We have 13 crystals of space group Imm2. We want one whose band gap is 2.045 eV, give or take 0.100 eV. The band gap comes from LAK calculations in VASP, one crystal after another. These calculations start from structures relaxed with PBE.

Each candidate has a known mean atomic mass, as follows:

| candidate | mean atomic mass (u) |
|---|---|
| ZrHfTi2O8 | 41 |
| Al2GaIn2Sb5 | 96 |
| Ga2InN3 | 49 |
| Al3As2P | 44 |
| Al4GaIn2P7 | 45 |
| Rh3Ru | 102 |
| ScAl2InO6 | 31 |
| SiGe | 50 |
| RhRu3 | 102 |
| BaTiSnPbO6 | 61 |
| In2Te3 | 122 |
| CrWN2 | 66 |
| Si3C2 | 22 |

For crystals of space group Imm2, a higher mean atomic mass mostly means a smaller band gap. We use this to choose the next candidate.

The first candidate is Al3As2P. Its band gap comes out at 2.186 eV. The result is above the target. Next: a crystal with a higher mean atomic mass, namely Ga2InN3 (49 u). Result: 1.263 eV. Below the target. Next candidate: Al4GaIn2P7, with a lower mean atomic mass of 45 u. Result: 2.069 eV. This crystal meets the target of 2.045 eV. The search ends after three runs.